The thickness of a hydrogen-capped film with (11-20) faces giving a band gap of 3.26 eV ± 0.04 eV for SiC (wurtzite) is sought. Runs are made with PBEsol in GPAW. Prior to these calculations, all structures had been relaxed with PBE. Only the settings 4.6, 6.2, 7.7 and 9.3 Å are available for calculation.

The first run is made at 4.6 Å. Result: 3.53 eV.

Since the first run, at the outermost setting, came out too high, the search is confined to the settings on one side of it. The next run, at 6.2 Å, gave 3.28 eV.

The result lies within the tolerance of the target, so the search was ended after two runs.